# Setting the mean nearest-neighbour distance of Ni6Ge2P (P-62m) by varying the pressure

At which pressure does the mean nearest-neighbour distance of Ni6Ge2P (P-62m) reach 2.2676 Å, within 0.0008 Å? Calculations with PBEsol in Quantum ESPRESSO 7.5 answer this. Runs can only be done at 0, 2, 4 and 6 GPa. Nothing in between is available.

A first run at 0 GPa gives a value of 2.2788 Å. So far the result is too high. It is known that pressure usually brings the atoms closer together. This points to 4 GPa as the next setting, and it gives 2.2674 Å. The target of 2.2676 Å is met within the tolerance, and the search finishes after two runs.